Progress on screening films with (11-20) faces that contain arsenic by electron affinity

The aim here is to find, among 15 films with (11-20) faces that contain arsenic, one with an electron affinity of 4.9 eV to within 0.1 eV. Each candidate gets its own PBEsol calculation in SIESTA, one after the other. All geometries come from an earlier relaxation with PBE.

Here is the band gap of every candidate, as found in earlier calculations.

```
candidate          crystal structure    film  band gap (eV)
HgAs2O6(11-20)                 P-31m   7.4 Å           2.04
AlIn2Sb2As(11-20)               P3m1   4.5 Å           1.39
Ga4As3P(11-20)                   R3m  10.1 Å           0.88
Ga5Sb3As2(11-20)                 R3m   6.4 Å           0.24
GaInAsP(11-20)                   R3m   4.1 Å           1.80
CdHgAsI(11-20)                   R3m   4.6 Å           2.20
GaAlAs2(11-20)                  P3m1   8.1 Å           1.61
Ga5SbAs4(11-20)                  R3m   4.1 Å           1.47
GaInAsN(11-20)                  P3m1   3.7 Å           1.38
AlGaAsN(11-20)                   R3m   3.5 Å           2.18
Al3Ga2As5(11-20)                 R3m   6.1 Å           0.30
Ga2In3AsP4(11-20)                R3m   8.2 Å           1.31
Al3B2As3P2(11-20)                R3m   3.7 Å           1.57
AlGa2As3(11-20)                 P3m1   4.1 Å           1.77
GaInSbAs(11-20)                 P3m1   8.7 Å           1.04
```

For films with (11-20) faces that contain arsenic, past results suggest that a smaller electron affinity usually comes with a larger band gap. We pick candidates with that in mind. The first candidate is AlIn2Sb2As(11-20), and it gives 3.6 eV. That is too low, so we moved to a crystal with a smaller band gap: Al3Ga2As5(11-20), at 0.30 eV. It gives 4.9 eV. This crystal meets the target of 4.9 eV, which completes the search.